Which of 11 point defects in crystals that contain nitrogen has a maximum gap near the Fermi level of 2.67 eV, within 0.08 eV? The maximum gap near the Fermi level is calculated with r2SCAN in VASP, one candidate at a time. For each candidate, the distance to the site's neighbours is already known from previous calculations:

<table>
<tr><th>candidate</th><th>crystal structure</th><th>defect</th><th>mean distance to neighbours (Å)</th></tr>
<tr><td>Si3Ge3N8</td><td>Imm2</td><td>O-doped, cell of 28 atoms</td><td>2.021</td></tr>
<tr><td>Si5GeN8</td><td>Cc</td><td>Ce-doped, cell of 28 atoms</td><td>2.174</td></tr>
<tr><td>LuYN2</td><td>P-3m1</td><td>16.7% S</td><td>2.747</td></tr>
<tr><td>GaAlN2</td><td>R-3m</td><td>6.25% Ge</td><td>2.101</td></tr>
<tr><td>AlIn2N3</td><td>P3m1</td><td>O-doped, cell of 36 atoms</td><td>2.164</td></tr>
<tr><td>KNa2BN2</td><td>I4/mmm</td><td>Cu-doped, cell of 30 atoms</td><td>2.210</td></tr>
<tr><td>Sc4InN5</td><td>I4/m</td><td>Sn-doped, cell of 40 atoms</td><td>2.244</td></tr>
<tr><td>Y2AlGaN4</td><td>P2/m</td><td>Ti-doped, cell of 32 atoms</td><td>2.168</td></tr>
<tr><td>Y2ScIn3N6</td><td>C2</td><td>16.7% C</td><td>2.414</td></tr>
<tr><td>Hf3N4</td><td>I-43d</td><td>16.7% Mn</td><td>2.311</td></tr>
<tr><td>YN</td><td>rock salt</td><td>12.5% Zr</td><td>2.344</td></tr>
</table>

For point defects in crystals that contain nitrogen, previous results suggest a simple guide: where the distance to the site's neighbours is larger, the maximum gap near the Fermi level is mostly smaller. The candidates are picked with this in mind.

1. The first candidate is Ce-doped Si5GeN8, with a maximum gap near the Fermi level of 1.87 eV.
2. Since the result lies below the target, we turn to a crystal with a smaller distance to the site's neighbours. This is O-doped Si3Ge3N8, at 2.021 Å, and it gives 2.70 eV.

With this result the search is complete, and this is the crystal that was looked for.